Our question: at what biaxial strain in the (100) plane does the minimum direct gap of GeSe (Pnma) reach 0.888 eV, within 0.005 eV? We answer it with rVV10 calculations in the unnamed plane-wave code. Keep in mind that we cannot pick any setting we like. Runs exist for -2, -1, 0, +1 and +2 % and nothing else.

We begin with a run at 0 %. It returns 0.916 eV. The value is above the target. With a single point we cannot yet see the direction. We try +1 %. The result is 0.932 eV. Fit a straight line to the last two points. The target falls at roughly −1.8 %. So we run at −2 %, the nearest setting. We get 0.853 eV. From a straight line through the last two results, we expect the target near −0.7 %. The nearest setting on offer is −1 %. There we get 0.885 eV. That is within the tolerance, so the search ends.